A search for a given minimum direct gap among crystals of space group P-3m1

We search 16 crystals of space group P-3m1 for a minimum direct gap of 3.8 eV, within 0.1 eV, using PBE calculations in ABINIT, one candidate after another. Earlier calculations give the formation energy of each candidate, listed in the table below.

| candidate | formation energy (eV/atom) |
|---|---|
| Ca2AsF | −1.8385 |
| K3Cr2AgO8 | −1.7978 |
| AlGaCu2O4 | −1.6542 |
| Ca2NCl | −1.5290 |
| ScGa2InO6 | −2.1618 |
| MgAl2C2 | −0.1102 |
| ScInN2 | −0.7914 |
| K3I2Br | −1.6801 |
| ScInCu2O4 | −1.7182 |
| K3NaCr2O8 | −2.0239 |
| Ca2PF | −1.8903 |
| Rb4AuRhC4 | 0.0774 |
| YScAl2O6 | −3.2126 |
| ScAl2GaO6 | −2.7914 |
| LuYAl2O6 | −3.2111 |
| ScAl2InO6 | −2.7349 |

For crystals of space group P-3m1, the formation energy and the minimum direct gap mostly move in opposite directions in earlier results, with a higher formation energy going with a smaller minimum direct gap. The choice below follows this.

As a first candidate, Ca2NCl gives 2.3 eV. With the value below the target, ScAl2GaO6 is chosen for its lower formation energy of −2.7914 eV/atom. It yields 3.3 eV. Since the result is too low, we pick a crystal with a lower formation energy, namely LuYAl2O6 (−3.2111 eV/atom), and get 3.9 eV. Here the search ends, since this is the crystal we wanted.